This search looks for an effective electron mass of 0.34 mₑ, within 0.01 mₑ, among 10 crystals that contain gallium. Each candidate is calculated in turn with PBEsol in Quantum ESPRESSO 7.5. Earlier calculations give the minimum direct gap of each candidate, as listed below.

```
candidate      structure  minimum direct gap (eV)
Sc3Al4GaN8            Cm                     3.20
Ga3AlN4            I-42m                     2.28
Al2GaIn3As3P3         Cm                     0.92
Ga5Sb2AsP2            Cm                     0.33
GaIn5As2P4            P1                     0.36
NbGaO4              C2/m                     3.84
NaGaTe2            I-42d                     1.43
AlGaIn3P5            R3m                     0.77
Y2ScGaN4            C2/m                     1.28
Al6GaInN8             Pm                     2.43
```

Earlier results for crystals that contain gallium show that a larger minimum direct gap mostly goes with a larger effective electron mass. This trend guides the choice of candidates. The first candidate is Ga3AlN4. Its effective electron mass comes out as 0.20 mₑ. The result is too low. We therefore pick a crystal with a larger minimum direct gap: Al6GaInN8, at 2.43 eV. It gives 0.27 mₑ. This falls short of the target. The next candidate has a larger minimum direct gap. We choose Sc3Al4GaN8, with 3.20 eV, which yields 0.34 mₑ. The search is complete after three runs, as this crystal meets the target within the tolerance.